Calculations with PBEsol, run in GPAW 26.7.0, can tell us at which thickness of a film with (110) faces the density of states near the Fermi level of Al4CoRh2Ru (P4mm) comes to 0.644 states/eV per atom, within a tolerance of 0.030 states/eV per atom. The calculations can only be carried out at a fixed set of settings, namely 4.2, 6.2, 8.3 and 10.4 Å.

At 4.2 Å, the starting point, the result is 1.065 states/eV per atom.
The first run already used a setting at one end of the available range, and its result came out too high. That leaves only settings on one side to try, so the next run uses 6.2 Å. It gives 0.727 states/eV per atom.
Still short of the target, we push on to 10.4 Å. The run there yields 0.559 states/eV per atom.
One of the runs at 6.2 Å and 10.4 Å is above the target and the other below it. A run at 8.3 Å, in between, gives 0.639 states/eV per atom.
That result lies within the tolerance, and the search ends here, after four runs.